The search concerns 14 crystals of three elements. The aim is to find one with an effective electron mass of 0.73 mₑ ± 0.02 mₑ, calculating the candidates one at a time with PBEsol+D3 in SIESTA. The crystal structures were relaxed beforehand with PBE.

Earlier calculations give the band gap for every candidate. The values are as follows.

| candidate | structure | band gap (eV) |
|---|---|---|
| Si2GeO6 | C2 | 4.52 |
| MgSiN2 | Pna2_1 | 3.99 |
| Si3Ge2O10 | C2 | 4.57 |
| AlGa3O6 | Cm | 2.28 |
| Al3Ga2Sb5 | Cm | 0.58 |
| Ca6GaN5 | P6_3/mcm | 0.95 |
| Mg4Zn3O7 | R3m | 2.26 |
| Sr6GaN5 | P6_3/mcm | 0.54 |
| B6P5N | P31m | 0.83 |
| AlGa3P4 | Amm2 | 1.44 |
| Zn6SeS5 | P3m1 | 1.62 |
| SrCO3 | Pnma | 4.52 |
| Zn5Te2S3 | R3m | 0.35 |
| Al6P5N | P31m | 1.44 |

The choice is guided by earlier results for crystals of three elements. In these, a larger band gap mostly accompanies a larger effective electron mass.

1. Sr6GaN5 is calculated first and gives an effective electron mass of 0.31 mₑ.
2. The result falls short of the target. The next candidate should have a larger band gap, and MgSiN2, at 3.99 eV, is chosen. It yields 0.34 mₑ.
3. A value below the target calls for a larger band gap. The choice is Si3Ge2O10, whose band gap is 4.57 eV, and its result is 0.92 mₑ.
4. The result exceeds the target. The next candidate should have a smaller band gap, and Si2GeO6, at 4.52 eV, is chosen. It yields 0.73 mₑ.

The result matches the target of 0.73 mₑ within the tolerance. This crystal is the one looked for.